The aim here is to find at which shear strain between [100] and [001] the Fermi velocity of WGe2 (I4/mmm) comes to 4.814 ×10⁵ m/s, within 0.010 ×10⁵ m/s. I answer this with PBE calculations in FLEUR MaX-R8.1. All calculations start from structures that I relaxed previously with PBEsol. Calculations can be carried out only at the following settings: 0, +1.5, +3 and +4.5 %.

I started the search at 0 %, which gave 4.624 ×10⁵ m/s.

My first run, at an end of the range of settings, fell short of the target. With every remaining setting on one side of it, I continued with +3 % and obtained 4.728 ×10⁵ m/s.

A linear estimate from the last two runs places the target near +5.5 %. I therefore ran at +4.5 %, the closest setting available, and obtained 4.816 ×10⁵ m/s.

With this value inside the tolerance, I stopped the search after three runs in total.